Finding the share of In replaced by Bi that gives GaIn3O6 (R3) a chosen volume per atom

At what share of In replaced by Bi does the volume per atom of GaIn3O6 (R3) reach 12.37 Å³, to within 0.10 Å³? We answer this with calculations using PBE in Quantum ESPRESSO 7.5. Only the settings 0, 33.3, 66.7 and 100 % are open to calculation, and no values in between can be tried.

We begin at 33.3 % and obtain 13.10 Å³.
We are above the target, and one run cannot show the way. A second run, at 66.7 %, gives 13.80 Å³.
The result moved the wrong way, so the next run is at 0 %, in the opposite direction. It gives 12.37 Å³.
The search is finished, since this value is close enough to 12.37 Å³. It took three runs.